Suppose we want a crystal with a formation energy of −0.76 eV/atom, give or take 0.04 eV/atom, among 15 crystals that contain cobalt. We calculate the formation energy of the candidates one by one with PBE, using the unnamed code. We begin with what earlier calculations tell us: the mean nearest-neighbour distance of every candidate, shown in the table below.

<table>
<tr><th>candidate</th><th>structure</th><th>mean nearest-neighbour distance (Å)</th></tr>
<tr><td>Co3NiPtSi5</td><td>P4mm</td><td>2.45</td></tr>
<tr><td>V2MnCoSb2</td><td>R3m</td><td>2.47</td></tr>
<tr><td>YCoO3</td><td>P4mm</td><td>1.95</td></tr>
<tr><td>CoNi3O6</td><td>R3</td><td>1.91</td></tr>
<tr><td>Fe2Co2Au3Pt</td><td>P4mm</td><td>2.59</td></tr>
<tr><td>CoAgO2</td><td>P6_3/mmc</td><td>1.98</td></tr>
<tr><td>Co2Ni2SiGe</td><td>Pm</td><td>2.34</td></tr>
<tr><td>FeCoNiPt</td><td>R3m</td><td>2.52</td></tr>
<tr><td>TiCo2Bi</td><td>Heusler</td><td>2.70</td></tr>
<tr><td>CoAgSn2</td><td>Pmn2_1</td><td>2.65</td></tr>
<tr><td>Co2RuO4</td><td>Imma</td><td>1.95</td></tr>
<tr><td>CoNi2Cu3Rh2</td><td>Fmm2</td><td>2.55</td></tr>
<tr><td>Ti3Co2NiSi2Ge</td><td>Pm</td><td>2.42</td></tr>
<tr><td>CoRuSiGe</td><td>P2_1</td><td>2.36</td></tr>
<tr><td>Mn3Fe2CoPt2</td><td>C2/m</td><td>2.60</td></tr>
</table>

Our choice was guided by earlier results for crystals that contain cobalt, which show that those with a larger mean nearest-neighbour distance mostly also have a higher formation energy.

The calculation for TiCo2Bi, the first candidate, gives 0.07 eV/atom. That lies above the target, so we move to Co2Ni2SiGe, which has a smaller mean nearest-neighbour distance of 2.34 Å. The calculation gives −0.34 eV/atom. From a linear estimate based on the last two results, a mean nearest-neighbour distance of about 1.97 Å should reach the target. The best match left is CoAgO2, at 1.98 Å, which gives −0.77 eV/atom. This is the crystal we were looking for, so the search ends here after three runs.